**Finding a target bulk modulus among crystals of two elements**

Among 13 crystals of two elements, we look for one whose bulk modulus equals 192 GPa, within 10 GPa, calculating one candidate after another with MS2 in VASP 6.6.1.

For each candidate, earlier calculations supply the volume per atom, shown in the table that follows.

| candidate | structure | volume per atom (Å³) |
|---|---|---|
| InSb | zinc blende | 34.704 |
| GaN | wurtzite | 11.183 |
| InN | wurtzite | 15.655 |
| CsI | CsCl type | 49.078 |
| PbSe | rock salt | 28.889 |
| AlNi | CsCl type | 11.679 |
| ScAl | CsCl type | 18.833 |
| AlRh | CsCl type | 13.137 |
| MgTe | wurtzite | 33.670 |
| GaAs | zinc blende | 22.482 |
| HfC | rock salt | 12.265 |
| HfN | rock salt | 11.360 |
| TiN | rock salt | 9.489 |

Earlier results for crystals of two elements show that those with a larger volume per atom mostly have a lower bulk modulus. This guides the choice of the next candidate.

A calculation on AlNi opens the search and returns 179 GPa. Since the value is too low, the next choice is GaN, with a smaller volume per atom of 11.183 Å³. The calculation returns 189 GPa. That identifies the crystal in question, which ends the search after two runs.